**Looking through crystals of space group Pm for a set value of effective hole mass**

We are looking for a crystal with an effective hole mass of 0.351 mₑ, give or take 0.020 mₑ, among 11 crystals of space group Pm. Each candidate is calculated in turn with r2SCAN, using the unnamed plane-wave code. The band gap of each candidate is known from earlier calculations:

```
candidate	band gap (eV)
GaIn2BN4	0.87
In4As3P	0.33
Al2GaBN4	3.89
BaCdSeO	0.74
Si7PbC8	1.22
Al4As3P	2.04
Ba2ZnCdSe2O2	0.85
Al3GaSbAs2P	0.86
Mg2Hg2TeSe2S	0.43
Sc4AlGaIn4N10	2.18
ZrSi7C8	1.91
```

For crystals of space group Pm, earlier data show a larger effective hole mass mostly accompanying a larger band gap. That trend informs which candidate comes next. We begin with Al3GaSbAs2P. Its effective hole mass is calculated as 0.288 mₑ. Too low. Moving to a larger band gap, we try Si7PbC8 (1.22 eV), which gives 0.613 mₑ. The last two results, joined by a straight line, point to a band gap of about 0.93 eV. Running GaIn2BN4 (0.87 eV), the nearest remaining, gives 0.343 mₑ. This crystal is the one sought, and the search ends.